We seek a crystal among 10 crystals that contain fluorine with a minimum direct gap of 2.000 eV, within 0.200 eV. The minimum direct gap is computed for one candidate at a time. The calculations use HSE06@PBE in GPAW. The geometry of each crystal was first relaxed with r2SCAN. The mean atomic mass is known for all candidates. The table gives it.

\begin{tabular}{lr}
\hline
candidate & mean atomic mass (u) \\
\hline
AuF (I4\_1/amd) & 108 \\
CsPbIF2 (P4/mmm) & 101 \\
Ca2AsF (P-3m1) & 44 \\
KClF4 (I4/mcm) & 25 \\
La2Lu2N3F3 (Pm) & 73 \\
KIF4 (I4/mcm) & 40 \\
Tl3SeO4F (I4/mcm) & 86 \\
Sn2OF5 (C2/m) & 44 \\
RbSbF6 (R-3) & 40 \\
BaCdPF (P4/nmm) & 75 \\
\hline
\end{tabular}

We limit the rule to crystals that contain fluorine. For these, earlier results show that a higher mean atomic mass mostly means a smaller minimum direct gap. The next candidate is chosen accordingly.

KClF4 is calculated first. Its minimum direct gap is 5.518 eV. The value is too high. We choose BaCdPF, whose mean atomic mass is higher, at 75 u. It returns 1.863 eV. The result meets 2.000 eV. So this crystal is the answer.